We searched for the thickness of a film with (010) faces at which HfWO4 (Cmmm) had a density of states near the Fermi level of 0.683 states/eV per atom, allowing a deviation of 0.007 states/eV per atom. All runs used PBE in Quantum ESPRESSO. We could only run calculations at 3.5, 7, 10.5 and 14 Å, so we limited the search to these settings.

At 3.5 Å, the first calculation gave 0.514 states/eV per atom.

We had started at one end of the range, and the result there was already too low. Because no setting lay further out on that side, the search could only continue in the other direction. The next run used 10.5 Å and returned 0.701 states/eV per atom.

We knew the target lay somewhere between 3.5 Å and 10.5 Å. So we ran 7 Å, between those two settings, and obtained 0.683 states/eV per atom.

The value lay within the tolerance, and the search was complete after three runs.

The table below lists all the runs described above, in the order in which they were made.

| thickness (Å) | DOS within 0.2 eV of the Fermi level (states/eV per atom) |
|---|---|
| 3.5 | 0.514 |
| 10.5 | 0.701 |
| 7 | 0.683 |